### Data for CsPbBr3 (Pnma): density against biaxial strain in the (001) plane

Sought: the biaxial strain in the (001) plane that gives CsPbBr3 (Pnma) a density of 5.26 g/cm³, within 0.01 g/cm³. All runs were made with PET-OMAD-S in UPET. No settings other than -2.4, -1.2, 0, +1.2 and +2.4 % were considered in the calculations.

The first run, at -1.2 %, gives 5.33 g/cm³. The next run used +1.2 %, which gave 5.19 g/cm³. This setting was chosen on the side indicated by physics, since stretching a crystal usually lowers its density and the preceding value was too high. The last two runs, joined by a straight line, place the target at about 0.0 %. At 0 %, the nearest setting available, 5.26 g/cm³ is obtained. The deviation from the target is within the tolerance. The search was therefore closed.

A complete record of the runs, arranged in the order in which they were made, is given in the table below.

| strain (%) | density (g/cm³) |
|---|---|
| -1.2 | 5.33 |
| 1.2 | 5.19 |
| 0 | 5.26 |